r2SCAN calculations in VASP 6.6.1 are used to find, among 10 films that contain silicon, one with an ionisation energy of 4.9 eV. A result within 0.1 eV counts as a match. Candidates are calculated one by one.

The mean nearest-neighbour distances of the candidates come from earlier calculations. They are as follows.

| candidate | crystal structure | film | mean nearest-neighbour distance (Å) |
|---|---|---|---|
| Si2GeC(110) | I-42d | 3.5 Å | 1.9200 |
| HfSiC2(11-20) | R3m | 9.8 Å | 1.9267 |
| LiSi2N3(110) | Cmc2_1 | 13.8 Å | 1.7452 |
| Y2Si2O7(010) | P2_1/c | 16.2 Å | 1.7349 |
| Si6GeC(010) | Cm | 7.3 Å | 2.1018 |
| La3SiI5(001) | P-1 | 9.1 Å | 3.0032 |
| BaMgSi(100) | P4/nmm | 6.9 Å | 2.9097 |
| Li2SiO3(110) | Cmc2_1 | 14.0 Å | 1.7028 |
| SiGeO4(001) | C2 | 6.3 Å | 1.6208 |
| WSiC2(11-20) | R3m | 6.2 Å | 1.8738 |

For films that contain silicon, the ionisation energy mostly falls as the mean nearest-neighbour distance rises. Earlier results show this. The choice of the next candidate follows it. HfSiC2(11-20) is calculated first. It gives 3.8 eV. The value falls short. Moving to a smaller mean nearest-neighbour distance, the next candidate is SiGeO4(001) (1.6208 Å). It gives 8.4 eV. The last two points, joined by a straight line, reach the target near a mean nearest-neighbour distance of 1.8536 Å. WSiC2(11-20) is the nearest candidate left (1.8738 Å). It gives 4.7 eV. Too low. LiSi2N3(110) is chosen next for its smaller mean nearest-neighbour distance of 1.7452 Å. The result is 5.7 eV. This search ends with no crystal found. It used four runs. The wanted mean nearest-neighbour distance is expected between 1.7452 Å and 1.8738 Å, based on the results and the search rule. The candidates not yet computed all fall outside that range. The best result is 4.7 eV, obtained for WSiC2(11-20).